Determination of the pressure that yields a prescribed lattice parameter a in Sc5Al3N8 (R-3m)

Calculations with r2SCAN in VASP are used to find the pressure for which Sc5Al3N8 (R-3m) attains a lattice parameter a of 3.046 Å, to within 0.002 Å. The settings considered here are restricted to 0, 4, 8 and 12 GPa.

An initial run is made at 12 GPa and results in 3.030 Å.

It is known that pressure usually shortens the lattice parameters. With the current value too low, the calculation was therefore repeated at 8 GPa, which yielded 3.045 Å. The target is thus reached within the tolerance, and the search was completed after two runs.